## Setting the uniaxial stress of Ba3SrNb2O9 (P6_3/mmc) by varying the strain along [1-100] under uniaxial stress

The aim here is to find the strain along [1-100] under uniaxial stress at which the uniaxial stress of Ba3SrNb2O9 (P6_3/mmc) comes to -1.0 GPa, within 0.2 GPa. Each step is a PBEsol calculation run in VASP 6.6.1. Since calculations could be done at -1.5, -0.75, +0.75 and +1.5 % only, the question must be answered among these values.

We begin at -1.5 % and obtain -1.9 GPa. The value so far is too low. Since more stretching needs more tensile stress, the next setting to try is -0.75 %, which gives -0.9 GPa. Since this is within the tolerance of the target value, the search is complete after two runs. Interpolation between the calculated points puts the setting for exactly -1.0 GPa at about -0.825 %.